To identify the biaxial strain in its plane giving a minimum direct gap of 0.43 eV (tolerance 0.01 eV) for GeSnSe2S2 (single layer), we performed PBEsol calculations in VASP at several settings. Runs are available at -1.2, 0, +1.2 and +2.4 % and at no other settings.

At 0 %, the calculated value is 0.36 eV. The value is too low. A further run at +2.4 % was needed to determine the direction of the trend, and gives 0.49 eV. A straight line through the last two runs reaches the target at about +1.3 %. The nearest available setting is +1.2 %, which gives 0.43 eV. As this falls within the tolerance, the search stops, having taken three runs in total.

The runs discussed in this section are tabulated below in order of execution.

| strain (%) | minimum direct gap (eV) |
|---|---|
| 0 | 0.36 |
| 2.4 | 0.49 |
| 1.2 | 0.43 |